The band gap of Lu3TaO7 (C222_1) is to be brought to 3.378 eV, within 0.006 eV, by varying the share of Lu replaced by Sc. Each run is a PBEsol calculation in GPAW 26.7.0. The accessible settings are limited to 0, 33.3, 66.7 and 100 %.

A first run at 66.7 % yields 3.356 eV.

The result falls short of the target. A second run, at 33.3 %, shows the direction and gives 3.303 eV.

The step went in the wrong direction. A run on the other side, at 100 %, yields 3.380 eV.

The target 3.378 eV is met within the tolerance, and the search ends.

In order, the runs were as follows.

| share replaced (%) | band gap (eV) |
|---|---|
| 66.7 | 3.356 |
| 33.3 | 3.303 |
| 100 | 3.380 |